Calculations with GAM in VASP 6.6.1, made for one candidate at a time, are to find which of 8 crystals that contain titanium has a density of states near the Fermi level of 1.482 states/eV per atom, within 0.020 states/eV per atom. Below, each candidate is listed with its mean atomic mass, which is already known.

```
candidate  structure  mean atomic mass (u)
TiNb2CN2      I4/mmm                  45.6
TiP        rock salt                  39.4
TiPt       CsCl type                 121.5
KBaTi2O6       Fm-3m                  36.8
TiAl3Ni2      P4/mmm                  41.0
TiMoN           Imma                  52.6
TiCu          P4/nmm                  55.7
Ti2CuRu       P4/mmm                  65.1
```

Earlier results for crystals that contain titanium show that those with a higher mean atomic mass mostly have a higher density of states near the Fermi level. This relation guides the choice among the candidates.

TiP is taken first, with a result of 0.625 states/eV per atom.

The result is too low. The next candidate therefore has a higher mean atomic mass: TiPt, at 121.5 u, which gives 1.472 states/eV per atom.

With this result the search is complete after two runs, and this crystal is the one sought.